The question is this. At which thickness of a film with (10-10) faces does the band gap of ZnSe (wurtzite) reach 2.26 eV, within 0.03 eV? Calculations with PBEsol in VASP 6.6.1 will answer it. Only the settings 3.4, 6.9, 10.3 and 13.8 Å can be computed. Values between them are not available.

The first run, at 10.3 Å, gives 1.69 eV. This is too low. One run does not show which way to go. A second run is therefore made at 13.8 Å. It gives 1.59 eV. This step took us in the wrong direction. A run at 6.9 Å, on the other side, gives 1.84 eV. The step was in the right direction but too small. The next setting is 3.4 Å. There the value is 2.28 eV. This lies within the tolerance of the target, so the search ends.